Goal: a mean nearest-neighbour distance of 2.0481 Å for Al3B5As8 (Cm), within 0.0020 Å, by varying the biaxial strain in the (010) plane. All runs use LDA in VASP 6.6.1. The available settings are -2, -1, 0, +1 and +2 %. Runs at other settings are not possible.

Run 1 at -1 %: 2.0386 Å. The value is too low, and stretching a crystal usually moves its atoms apart. The next setting is therefore 0 %, with a result of 2.0473 Å. This is within the tolerance, so the search ends.